Which of the crystals of two elements has the wanted minimum direct gap?

The question here is which of 10 crystals of two elements reaches a minimum direct gap of 2.35 eV, give or take 0.20 eV. We calculated the minimum direct gap one candidate at a time, using SCAN in VASP.

From earlier calculations we already know the formation energy for every candidate. These values are shown here:

```
candidate    structure  formation energy (eV/atom)
MgS        zinc blende                       -1.67
MgS          rock salt                       -1.70
SnO2          P4_2/nmc                       -1.76
AlAs          wurtzite                       -0.59
MgO          rock salt                       -3.08
OsSe2             Pnnm                       -0.21
Si13Sn              R3                        0.04
Si5Ge7              Pm                        0.02
SiGe       zinc blende                        0.03
LiI        zinc blende                       -1.50
```

For crystals of two elements, a higher formation energy usually goes along with a smaller minimum direct gap, based on earlier results. This helped us choose the next candidate.

The first candidate is OsSe2, and its minimum direct gap comes out as 0.93 eV. The value is below the target, so we picked AlAs, which has a lower formation energy (-0.59 eV/atom). Its result is 2.24 eV. This matches 2.35 eV within the tolerance, so the search is over.